# CoSn (P6/mmm): adjusting the pressure to reach a set volume per atom

Problem: at which pressure does the volume per atom of CoSn (P6/mmm) reach 16.0 Å³, within 0.1 Å³? We answer this with PET-MAD-S 1.6 calculations in UPET 0.3.1. Calculations are available only at the following settings: 0, 5, 10 and 20 GPa.

To start, we try 0 GPa, which gives 16.6 Å³. The value so far is too high. Because pressure lowers the volume per atom, the next setting should lie on the side this indicates, so we try 10 GPa. It gives 15.6 Å³. Drawing a straight line through the last two points gives an estimate of about 6.0 GPa. We run the nearest setting, 5 GPa, and get 16.0 Å³. With this result inside the tolerance, the search ends after three runs.